**Looking for the share of O replaced by Se that gives MgO (rock salt) the wanted reflectance at 589 nm**

Goal for MgO (rock salt): find the share of O replaced by Se at which its reflectance at 589 nm reaches 17.64 %, within 0.50 %. We calculate this with r2SCAN in VASP. The available settings are limited to 0, 25, 75 and 100 %, and the answer must be sought among these.

We started at 100 % and got 19.29 %.

Since the first run already used an extreme setting and its value was too high, the search can only move one way. 25 % is next and gives 11.05 %.

A straight line through the last two runs hits the target at about 85 %. The nearest available setting is 75 %, which gives 17.96 %.

This falls within the tolerance of the target, and the search ends after three runs.